The task is to locate the pressure at which Ga2TeSe (R3m) reaches a lattice parameter c of 23.3960 Å, with a tolerance of 0.0600 Å. Calculations were done with SevenNet-0+D3(BJ) in SevenNet 0.13.0. Runs are available only at 0, 2, 4 and 8 GPa.

First, at 0 GPa: 24.1225 Å. So far the value is too high, and pressure usually shortens the lattice parameters. On that basis 4 GPa is next. Outcome: 23.3570 Å. That is within tolerance of the target, so the search stops here.